The question is which of 10 crystals that contain platinum has a density of 14.0 g/cm³, within 0.4 g/cm³. The density is calculated for one candidate at a time with PBE in Quantum ESPRESSO 7.5. For each candidate, the mean atomic mass is already available:

```
candidate,mean atomic mass (u)
Li2PtP2O7 (Imma),31.91
Li2PtH4 (I4/mmm),30.43
Ni7PtSi8 (Cm),51.91
MnFePt2 (I-4m2),125.24
CsKPtC2 (P3m1),78.22
FeCoNi3Pt3 (P-4m2),109.51
MgPdPt2N3F3 (Pm),61.99
CdPtF6 (R-3),52.68
CoNiPt2 (Pmmm),126.95
VPt2 (Immm),147.03
```

Previous results on crystals that contain platinum were used as a guide. For these, a higher mean atomic mass has mostly been accompanied by a higher density.

The first candidate is CsKPtC2, for which a density of 4.7 g/cm³ is obtained. To bring the result up, VPt2 was tried, having a higher mean atomic mass of 147.03 u. It gives 16.6 g/cm³. A linear estimate from the last two results places the target near a mean atomic mass of 132.00 u. The closest remaining candidate is CoNiPt2, at 126.95 u, which gives 15.7 g/cm³. To bring the result down, FeCoNi3Pt3 was tried, having a lower mean atomic mass of 109.51 u. It gives 14.0 g/cm³. With the target of 14.0 g/cm³ matched within tolerance, the search ends at this crystal after four runs.